Our task is to find the pressure that brings the minimum direct gap of ZnS (wurtzite) to 3.90 eV, within 0.05 eV. Each trial is a calculation with HSE06@PBE, run in GPAW 26.7.0. The crystal structures were relaxed beforehand with PBEsol, a different method from the one used for these values. The choice is restricted. Runs are possible at 0, 2.5, 5 and 10 GPa, and not at values in between.

The first run, at 0 GPa, gives 3.47 eV. The opening run, at one extreme of the settings, fell short of the target. Because of this, only settings on one side are left. We try 5 GPa next and obtain 3.76 eV. The change helped, yet the target is still ahead. The next run, at 10 GPa, yields 4.00 eV. No setting gives a result within the tolerance. The target, 3.90 eV, lies between the results for the neighbours 5 GPa and 10 GPa. The closer of these is 10 GPa, at 4.00 eV. If we interpolate linearly, the target would be reached at about 7.9 GPa.